## Tuning the uniaxial stress of LiAl (Fd-3m): a search over strain along [111] under uniaxial stress

The aim is to find the strain along [111] under uniaxial stress at which the uniaxial stress of LiAl (Fd-3m) reaches 3.2 GPa, to within 0.4 GPa. This is determined from calculations with PBEsol in the unnamed code. Runs can be carried out at -3, -1.5, +1.5 and +3 %, and nowhere in between.

Starting at -3 %, the result is -4.1 GPa.

At this stage the result is too low. It is known that more stretching needs more tensile stress, so the search moved to -1.5 %, which gave -1.8 GPa.

A linear estimate from the last two runs puts the target at roughly +1.8 %. The closest setting available is +1.5 %, and it gives 1.6 GPa.

On a linear estimate from the two latest runs, the target lies near +2.9 %. The nearest setting is +3 %, giving 3.2 GPa.

That is close enough to the target of 3.2 GPa, and the search stops after four runs.